Picking a crystal by defect formation energy from among aluminium vacancies

Among 9 aluminium vacancies, we are looking for one with a defect formation energy of 7.6 eV, within 0.5 eV. We compute the defect formation energy for one crystal after another, using PET-OMat-S in UPET.

Each candidate's outward shift of the neighbours is already known from earlier calculations, and the table collects them:

\begin{tabular}{lrrr}
\hline
candidate & crystal structure & defect & mean outward shift of neighbours (Å) \\
\hline
AlRh & CsCl type & Al vacancy, cell of 31 atoms & 0.01 \\
AlMo3 & Pm-3n & Al vacancy, cell of 31 atoms & -0.04 \\
Al7Cu & C2/m & Al vacancy (site 2 of 4), cell of 31 atoms & -0.04 \\
AlIn3O6 & R3 & Al vacancy, cell of 39 atoms & 0.26 \\
TaNb3Al4O16 & Immm & Al vacancy (site 1 of 2), cell of 23 atoms & 0.23 \\
AlGa2Sb2As & P3m1 & Al vacancy, cell of 23 atoms & -0.20 \\
AlInO3 & C2/m & Al vacancy, cell of 29 atoms & 0.18 \\
Sc5Al3N8 & C2/m & Al vacancy (site 2 of 2), cell of 31 atoms & 0.15 \\
NbAlCo2 & Heusler & Al vacancy, cell of 31 atoms & 0.01 \\
\hline
\end{tabular}

For aluminium vacancies, earlier results suggest that a larger outward shift of the neighbours mostly goes with a higher defect formation energy. That tells us which candidate to try.

Our first choice is the Al vacancy in AlInO3, and we get 12.0 eV.

The result exceeds the target. The next choice, the Al vacancy in NbAlCo2, has a smaller outward shift of the neighbours of 0.01 Å and gives 3.4 eV.

This is below the target. The next crystal is the Al vacancy in Sc5Al3N8, whose outward shift of the neighbours of 0.15 Å is larger. It gives 7.7 eV.

So this crystal is the one we wanted, and we are done.